For CaLaTi2O6 (Fm-3m), the volume per atom should reach 12.10 Å³, within 0.02 Å³. The task is to find the pressure at which this happens. Each run is a SevenNet-0 calculation in SevenNet. Results can be computed for 0, 1.5, 3, 4.5 and 6 GPa, but not for any other setting.

The first run, at 4.5 GPa, gives 11.81 Å³. So far the result is too low. Since pressure lowers the volume per atom, the next setting should be 3 GPa. The run with 3 GPa gives 11.90 Å³.

The last two runs define a straight line. This line reaches the target at roughly −0.3 GPa. The run at the nearest setting, 0 GPa, gives 12.10 Å³. The search ends here. The setting 0 GPa gives 12.10 Å³, which meets the target.